At which share of In replaced by B does the lattice parameter a of InN (wurtzite) reach 3.2376 Å, within 0.0500 Å? I answer this with PET-MAD-S 1.6 calculations in UPET 0.3.1. In this workflow I am limited to the settings 0, 33.3, 66.7, 83.3 and 100 %.

The run at 0 % comes first and gives 3.5478 Å. Because the first run, at the end of the range, gave a value that was too high, I could only move in one direction. I chose 33.3 % and obtained 3.2351 Å. This result is close enough to the target of 3.2376 Å, and I end the search after two runs. An interpolation between the runs puts the exact value of 3.2376 Å at about 33.0 %.